Screening crystals of four elements by longitudinal speed of sound

Among 14 crystals of four elements, the aim was a longitudinal speed of sound of 6.149 km/s to within 0.100 km/s. Each candidate was calculated in turn with SevenNet-0 in SevenNet.

The mean nearest-neighbour distance of each candidate was known from earlier calculations:

```
candidate,structure,mean nearest-neighbour distance (Å)
La2AlBiO6,R-3,2.0909
AlGaFe2F10,C2/m,1.8695
Co3IrSi3Ge,Pm,2.3321
TaNb5C3N3,P31m,2.2032
ScAlCu2O4,P312,1.8990
Ag2HgSiTe4,I-42m,2.6666
TaNbCN,P-6m2,2.2439
EuZn2AsP,P3m1,2.6074
Si2GeSnO8,C2/m,1.8413
Al4Ni2RhRu,R-3m,2.5336
In2Ag2Se3S,C2,2.5821
Li2TaBiO6,R3,2.0034
PdPtTeSe,Pmm2,2.5050
Sr2TiMnO6,Fm-3m,2.0960
```

We relied on a trend seen earlier for crystals of four elements, where those with a larger mean nearest-neighbour distance mostly had a lower longitudinal speed of sound.

1. For the first candidate, In2Ag2Se3S, the longitudinal speed of sound came out as 3.331 km/s.
2. To bring the value up, we picked La2AlBiO6, with a smaller mean nearest-neighbour distance of 2.0909 Å, and obtained 4.874 km/s.
3. The value fell short of the target, so we moved to a smaller mean nearest-neighbour distance and took AlGaFe2F10 (1.8695 Å), which gave 6.113 km/s.

It met the target of 6.149 km/s, so no further crystals were examined.